### Adjusting the pressure to set the minimum direct gap of BP (zinc blende)

The question here is at which pressure the minimum direct gap of BP (zinc blende) reaches 3.85 eV, within 0.01 eV. We answer it with r2SCAN calculations in the unnamed code. Keep in mind that calculations can be run only at -2, -1, 0, 0.9, 2.1, 4.5, 15, 22.5 and 30 GPa, so the answer has to be one of these settings.

The first run, at -1 GPa, gives 3.59 eV. This is too low, and one run does not tell us which way to go, so a second run is made at -2 GPa. It gives 3.58 eV. From the last two runs, a linear estimate gives about 25.00 GPa. At 22.5 GPa, the nearest available setting, the result is 3.79 eV. A straight line through the last two runs reaches the target at about 29.50 GPa. The nearest available setting is 30 GPa, which gives 3.86 eV. That is close enough to the target of 3.85 eV, and the search stops after four runs.